The target is an ionisation energy of 1.66 eV within 0.10 eV. Candidates are 15 films with (001) faces, calculated successively with PBEsol in the unnamed plane-wave code. From earlier calculations, the candidates have the following mean nearest-neighbour distances:

| candidate | crystal structure | film | mean nearest-neighbour distance (Å) |
|---|---|---|---|
| WPbO4(001) | I4_1/a | 11.9 Å | 1.910 |
| RhAsTe(001) | – | 12 Å, As at the surface | 2.477 |
| Al2Ga2GeO8(001) | C2/m | 22.9 Å | 1.831 |
| SnSiO4(001) | P-42_1m | 11.9 Å | 1.852 |
| Ag2SeO4(001) | Fddd | 6.3 Å | 1.856 |
| Mg5Zn2O7(001) | C2/m | 13.2 Å | 2.045 |
| FeSbTe(001) | P2_1/c | 17.6 Å | 2.472 |
| WPbS4(001) | I4_1/a | 11.6 Å | 2.312 |
| GdGaO3(001) | C2/m | 11.6 Å | 1.942 |
| LuGaO3(001) | C2/m | 17.9 Å | 1.902 |
| Ca2PN3(001) | Cmce | 16.8 Å | 1.882 |
| MgTaNbO6(001) | P-42_1m | 9.2 Å | 1.877 |
| KF(001) | rock salt | 21.2 Å | 2.637 |
| SiGeN2O(001) | P2_1 | 4.8 Å | 1.704 |
| Cs2O(001) | Pnnm | 6.3 Å | 2.698 |

The choice is guided by earlier results for films with (001) faces: those with a larger mean nearest-neighbour distance mostly have a lower ionisation energy. First, GdGaO3(001) is calculated: 6.52 eV. This is too high, so a crystal with a larger mean nearest-neighbour distance follows: Cs2O(001) (2.698 Å), giving 1.69 eV. This is the crystal sought, found after two runs.